## Screening films that contain manganese for a target net spin moment per atom

Which of 10 films that contain manganese has a net spin moment per atom of 1.63 μB, to within 0.05 μB? Each candidate is calculated in turn with LDA in CP2K 2026.2. The crystal structures were relaxed beforehand with PBEsol. For reference, the table below lists the density of states near the Fermi level of every candidate from previous calculations.

\begin{tabular}{lrrr}
\hline
candidate & crystal structure & film & DOS within 0.2 eV of the Fermi level (states/eV per atom) \\
\hline
MnNiSb(110) & half-Heusler & 10.3 Å & 0.354 \\
MnAl2Cu(110) & P4/mmm & 7.9 Å & 0.577 \\
MgMn2InGe2(100) & – & 8 Å, In at the surface & 0.590 \\
Mn2CoNi(110) & P4/mmm & 4.0 Å & 1.176 \\
MnGe(001) & P2\_13 & 9.4 Å & 0.698 \\
MnFeCoNi(110) & Pmm2 & 4.0 Å & 1.011 \\
MnCo2Si(110) & Heusler & 5.9 Å & 0.856 \\
MnZn(110) & CsCl type & 8.3 Å & 0.922 \\
MnNi2Ge(110) & Heusler & 4.0 Å & 0.662 \\
MnAlGe(100) & P4/nmm & 5.8 Å & 0.845 \\
\hline
\end{tabular}

The choice is guided by earlier results for films that contain manganese: in these, the net spin moment per atom is mostly larger where the density of states near the Fermi level is higher. MnFeCoNi(110) is tried first and gives 2.22 μB. The result exceeds the target, so a crystal with a lower density of states near the Fermi level is needed. MnGe(001), with 0.698 states/eV per atom, gives 1.12 μB. The last two results, joined by a straight line, reach the target at a density of states near the Fermi level of approximately 0.843 states/eV per atom. The next candidate is therefore MnAlGe(100) (0.845 states/eV per atom), giving 0.87 μB. MnAlGe(100) goes against the expected trend, moving the result away from the target. Other factors besides the density of states near the Fermi level must matter. As the result is too low, the search moves to a higher density of states near the Fermi level, choosing MnZn(110) (0.922 states/eV per atom). This gives 1.64 μB. This crystal is therefore the one that was looked for, and no further candidates need checking.